Wanted is the strain along [110] under uniaxial stress at which the volume per atom of SiO2 (rutile) comes to 7.956 Å³, give or take 0.010 Å³. The answer comes from calculations with PBEsol in VASP 6.6.1. The available settings are limited to 0, +1.5, +3 and +4.5 %.

A first calculation at 0 % yields 7.867 Å³. So far the value is too low. It is known that stretching a crystal usually gives it more volume. This points to +3 % as the next setting. The result is 8.061 Å³. A straight line through the last two runs reaches the target near +1.4 %. The nearest available setting is +1.5 %, which gives 7.962 Å³. The result is close enough to the target. No further runs are needed.

Below is every run from this search, earliest first.

| strain (%) | volume per atom (Å³) |
|---|---|
| 0 | 7.867 |
| 3 | 8.061 |
| 1.5 | 7.962 |